### Matching a wanted formation energy within crystals of space group P4/mmm that contain selenium

Which of 12 crystals of space group P4/mmm that contain selenium has a formation energy of -0.4561 eV/atom, within 0.0300 eV/atom? Candidates are calculated one at a time, using PBE in CP2K. The mean nearest-neighbour distance of every candidate is known from earlier calculations. It is listed below.

```
candidate	mean nearest-neighbour distance (Å)
BaCaCu2Se4	2.675
LiInSe	2.691
Mg2SeS	2.705
HfRuSe4	2.709
CaCu2PbSe4	2.653
InTlSeS	2.938
GaTlSeS	2.822
TlBiSeS	2.975
Pb2SeS	3.075
AlTlSeS	2.818
InAuSe	2.799
SrCaCu2Se4	2.648
```

Earlier results cover crystals of space group P4/mmm that contain selenium. In these, the formation energy is mostly higher where the mean nearest-neighbour distance is larger. The search uses this as a guide.

1. The search starts with GaTlSeS. The result is -0.2585 eV/atom.
2. The result is too high. Next is Mg2SeS, with a smaller mean nearest-neighbour distance (2.705 Å). It gives -1.2797 eV/atom.
3. A straight line through the last two results points to a mean nearest-neighbour distance of roughly 2.799 Å. Among those left, InAuSe is nearest with 2.799 Å. Its result is 0.1055 eV/atom.
4. Too high. HfRuSe4, with a smaller mean nearest-neighbour distance of 2.709 Å, comes next. It yields -0.4739 eV/atom.

This is the crystal sought. The search ends.